Goal: a density of 5.70 g/cm³ (tolerance 0.20 g/cm³) among 9 crystals of four elements. Method: LDA in SIESTA 5.4.2, one candidate per run. The candidates and their known mean atomic mass are as follows.

```
candidate   structure  mean atomic mass (u)
KTiSeO           Pmm2                  45.5
In2CuBiSe2      I-4m2                 110.0
K2TaNbO6        Fm-3m                  44.8
Cs2SnI5Br        I4mm                 122.1
Sc2TaNbO8          Cm                  41.0
Ba2ZrHfO6      P4/mmm                  64.0
VPbCO            P3m1                  71.5
Zr2AuIrSn2        R3m                 134.8
Al3AsPN          P3m1                  33.5
```

Earlier results for crystals of four elements show that those with a higher mean atomic mass mostly have a higher density. I use this to guide the choice. My first calculation was for KTiSeO. It gave 3.38 g/cm³. Since the value falls short of the target, I took VPbCO, whose mean atomic mass is higher at 71.5 u. The result was 7.83 g/cm³. A straight line through the last two results puts the target at a mean atomic mass of about 59.1 u. Of the remaining candidates, Ba2ZrHfO6 comes nearest (64.0 u), and it gave 7.51 g/cm³. The search closes without a match. Judging by the guiding rule and what I have computed so far, the mean atomic mass of the wanted crystal should be between 45.5 u and 64.0 u. Among the candidates I have not yet tried, none lies in this window. The nearest value I obtained was Ba2ZrHfO6's, at 7.51 g/cm³.